The question was at which strain along [100] under uniaxial stress the density of Fe3Co2Ni (Cmmm) reached 8.710 g/cm³, within 0.005 g/cm³. We answered it with PBEsol calculations in VASP 6.6.1. Runs were possible only at -3, -1.5, 0, +1.5 and +3 %.

The first run was at -1.5 %. It gave 8.737 g/cm³. The current value was too high. The next step followed from the fact that stretching a crystal usually lowers its density. We chose +1.5 %. It gave 8.676 g/cm³. We drew a straight line through the last two results. It hit the target near -0.2 %. We ran the closest setting, 0 %, and got 8.707 g/cm³. That fell within the tolerance. No further run was needed.

The table below lists all runs in the order they were made.

| strain (%) | density (g/cm³) |
|---|---|
| -1.5 | 8.737 |
| 1.5 | 8.676 |
| 0 | 8.707 |